Which of 11 crystals with the rock-salt structure has a density of 6.49 g/cm³, within 0.20 g/cm³? We calculated the density with PBEsol in VASP, one candidate at a time.

For all candidates, the mean atomic mass is known in advance, as listed below.

| candidate | mean atomic mass (u) |
|---|---|
| VN | 32 |
| HfSi | 103 |
| ZrSi | 60 |
| EuS | 92 |
| InSb | 118 |
| MgTe | 76 |
| GaSb | 96 |
| MgS | 28 |
| AlSb | 74 |
| MoC | 54 |
| SnS | 75 |

For crystals with the rock-salt structure, earlier results indicate that the density is mostly higher where the mean atomic mass is higher. The search made use of this relation.

For AlSb, the first candidate, the calculation yields 5.34 g/cm³. With the value below the target, the search moved to EuS, a crystal with a higher mean atomic mass (92 u), which gives 6.55 g/cm³. The result lies within the tolerance, and this crystal is therefore the one sought.